Calculations with PBEsol in SIESTA 5.4.2 determine the biaxial strain in the (10-10) plane at which CdAuSn2 (P-3m1) has a density of 9.495 g/cm³, to within 0.020 g/cm³. Runs are available only at -3, -1.5, 0, +1.5 and +3 %.

Starting at +3 %, the calculation gives 9.066 g/cm³.

The value is too low. Since stretching a crystal usually lowers its density, the next setting is 0 %, which gives 9.308 g/cm³.

By a linear estimate the target lies at about -2.3 %. The next run is at the nearest available setting, -3 %: 9.505 g/cm³.

This meets the target of 9.495 g/cm³ within tolerance, so no further runs are needed.

The following table lists each of the runs above in the order in which they were carried out.

```
strain (%)	density (g/cm³)
3	9.066
0	9.308
-3	9.505
```